A target density of states near the Fermi level among crystals of space group P6/mmm

We have 13 crystals of space group P6/mmm. We want one with a density of states near the Fermi level of 0.356 states/eV per atom, give or take 0.030 states/eV per atom. Each candidate is calculated in turn with PBE in ABINIT. The following table lists the volume per atom of the candidates. All values come from earlier calculations.

| candidate | volume per atom (Å³) |
|---|---|
| MoB2 | 8.82 |
| LuNi5 | 13.37 |
| TiB2 | 8.55 |
| ScB2 | 10.05 |
| RbC8 | 13.88 |
| Ti | 17.15 |
| MgB2 | 9.63 |
| Nb | 18.48 |
| AgSn2 | 24.92 |
| LuTi5 | 20.11 |
| Al2Mo | 15.22 |
| BaSi2 | 25.61 |
| VB2 | 7.84 |

For crystals of space group P6/mmm, volume per atom and density of states near the Fermi level tend to rise together. A larger volume per atom mostly means a higher density of states near the Fermi level. This trend steers the search.

First candidate: LuTi5, with a density of states near the Fermi level of 1.970 states/eV per atom.

The result is too high. TiB2 has a smaller volume per atom, namely 8.55 Å³. It comes out at 0.132 states/eV per atom.

Drawing a straight line through the last two results gives about 9.96 Å³ for the volume per atom. Of those left, ScB2 (10.05 Å³) is nearest: 0.310 states/eV per atom.

Below the target, so we move to a larger volume per atom. LuNi5 (13.37 Å³) yields 0.982 states/eV per atom.

The search ends here without a match. From the results so far and the rule that guided the search, the wanted crystal should have a volume per atom between 10.05 Å³ and 13.37 Å³. None of the untried candidates has a volume per atom in that range. The closest result was that of ScB2, at 0.310 states/eV per atom.